Finding a target lattice parameter a for WSeS (P-6m2) by varying the pressure

Here we search for the pressure that gives WSeS (P-6m2) a lattice parameter a of 3.187 Å, with a tolerance of 0.002 Å, by running PBE+D3(BJ) calculations in the unnamed code. Runs are available at 0, 1.5, 3 and 4.5 GPa and at no other settings.

Starting at 1.5 GPa, the calculation returns 3.200 Å. A value that is too high can be corrected with some basic physics: pressure usually shortens the lattice parameters. So we move to 3 GPa. This gives 3.187 Å. This is within the tolerance of the target, so the search ends here after two runs.